I searched for the strain along [1-100] under uniaxial stress at which the uniaxial stress of ScTaSbP (P-6m2) is 2.272 GPa, give or take 0.200 GPa, using PBEsol in VASP. Runs are possible at -2.4, -1.2, +1.2 and +2.4 % and at no setting in between.

Starting at +1.2 %, the calculation gave 1.177 GPa. With the current value too low, and given that more stretching needs more tensile stress, the sensible next step was +2.4 %. It produced 2.376 GPa. With that, the target of 2.272 GPa is met within the tolerance, and the search is done. Exactly 2.272 GPa should lie at about +2.30 %, interpolating between the runs.